W2Si3Ge (Cmmm): setting lattice parameter a by pressure

At which pressure does W2Si3Ge (Cmmm) reach a lattice parameter a of 4.5505 Å, within 0.0030 Å? Runs with PBEsol in the unnamed plane-wave code answer this. We can compute at 0, 2.5, 5 and 7.5 GPa, and at no setting in between.

Starting at 0 GPa: 4.5675 Å. Current result: too high. Because pressure usually shortens the lattice parameters, 5 GPa is the setting to try next. The run gives 4.5327 Å. A straight line through the last two runs reaches the target near 2.4 GPa. Nearest available setting 2.5 GPa gives 4.5497 Å. This result is close enough to 4.5505 Å, and the search ends.